# How the biaxial strain in the (001) plane changes the density of NiAg4PdSn2 (Pm)

The target is a density of 9.96 g/cm³ for NiAg4PdSn2 (Pm). A deviation of up to 0.01 g/cm³ is acceptable. We change the biaxial strain in the (001) plane and calculate with PBEsol in CP2K 2026.2. Keep in mind that only a few settings are available. They are 0, +1, +2 and +3 %.

Let us start with +3 %. The result is 9.87 g/cm³. The current value is too low. Here the physics helps, since stretching a crystal usually lowers its density. The next setting is therefore +1 %. It gives 10.04 g/cm³. Draw a straight line through the last two runs. It reaches the target at about +1.9 %. The nearest available setting is +2 %, which gives 9.96 g/cm³. This is within the tolerance. So the search stops here.